The target is a minimum direct gap of 1.301 eV for ZnIn2SiO6 (R-3), within 0.020 eV. The setting to vary is the biaxial strain in the (0001) plane. Each run uses PBE in GPAW. The available settings are 0, +1, +2 and +3 %, and no others.

We begin at 0 % and get 1.628 eV. The first run sat at an end of the range. Its value was too high. So only the settings on one side are left. We try +2 % next and get 1.410 eV. A straight line through the last two runs reaches the target at about +3.0 %. The nearest available setting is +3 %. It gives 1.290 eV. This is within the tolerance of the target value. We stop here after three runs.